To establish the share of W replaced by Zr that gives W7Mo (P-4m2) a lattice parameter a of 5.100 Å (tolerance 0.003 Å), a series of PET-OMAD-S calculations was performed with UPET 0.3.1. Runs are available at 0, 3.57, 7.14 and 14.29 % and at no other settings.

The first run was performed at 7.14 % and gave 5.072 Å. The result lies below the target. To establish the trend, a second point was calculated at 0 %, giving 5.041 Å. From a linear estimate through the last two runs, the target should be reached at roughly 13.6 %. At 14.29 %, the closest accessible setting, the value was 5.102 Å. The result is within the tolerance, and no further runs were needed. In total the search took three runs.